Using PBE+D3(BJ) in GPAW 26.7.0, we searched for the biaxial strain in the (0001) plane at which the strain normal to the plane of WS2 (P6_3/mmc) came to 0.8 %, within 0.1 %. For this question, the available settings were -2.4, -1.2, +1.2 and +2.4 %, and each run used one of these values.

A first run was made at -1.2 %. It gave 0.4 %.

At this point the value was too low. From physics, a crystal that is stretched in a plane usually gets thinner across it. Following this, -2.4 % was run next and gave 0.8 %.

The result was within the tolerance, and the search ended here after two runs.